Picking one of the crystals of space group Pmn2_1 by its longitudinal speed of sound

Which of 8 crystals of space group Pmn2_1 has a longitudinal speed of sound of 3.3 km/s, within 0.1 km/s? We calculate the longitudinal speed of sound with PET-MAD-S 1.6+D3(BJ) in UPET, one candidate at a time. Earlier calculations give the mean nearest-neighbour distance of each candidate. Here they are.

| candidate | mean nearest-neighbour distance (Å) |
|---|---|
| LiAgH2 | 1.852 |
| RuAsP | 2.338 |
| Ga3In3Sb2As2P2 | 2.496 |
| NbIrS | 2.430 |
| In2TeS | 2.665 |
| ZrTiPt2Si2 | 2.510 |
| NbVO5 | 1.757 |
| IrPS | 2.251 |

To choose, we use what earlier results show for crystals of space group Pmn2_1. Those with a larger mean nearest-neighbour distance mostly have a lower longitudinal speed of sound.

We begin with IrPS and get 6.1 km/s. Too high. The next candidate should have a larger mean nearest-neighbour distance. We choose In2TeS, whose mean nearest-neighbour distance is 2.665 Å, and get 3.1 km/s. This is too low, so we go to a crystal with a smaller mean nearest-neighbour distance. That is ZrTiPt2Si2, with 2.510 Å. Its result is 5.3 km/s. After three runs, the search stops here without a match. The results so far, read together with the rule that guided the search, put the wanted mean nearest-neighbour distance between 2.510 Å and 2.665 Å. None of the untried candidates falls in that range. The closest result was for In2TeS, at 3.1 km/s.